### Matching a target minimum direct gap within crystals of space group C2/c that contain carbon

Which of these 8 crystals of space group C2/c that contain carbon has a minimum direct gap of 2.423 eV, within 0.100 eV? I answered this with PBEsol calculations in Quantum ESPRESSO 7.5, one candidate after another.

The mean nearest-neighbour distance of each candidate is known from earlier calculations:

| candidate | mean nearest-neighbour distance (Å) |
|---|---|
| SrC2S2N2 | 1.520 |
| CaC2 | 1.686 |
| SrTe2C2N2 | 1.637 |
| Li2CO3 | 1.490 |
| BaC2 | 1.817 |
| SrC2 | 1.751 |
| MgC2 | 1.598 |
| CO2 | 1.373 |

For crystals of space group C2/c that contain carbon, earlier results suggest that the minimum direct gap is mostly smaller when the mean nearest-neighbour distance is larger. I pick the next candidate with this in mind. Starting with CO2, I obtain a minimum direct gap of 7.192 eV. The result is too high. Next is SrC2, whose mean nearest-neighbour distance is larger at 1.751 Å, and it gives 2.327 eV. This is the crystal I was looking for.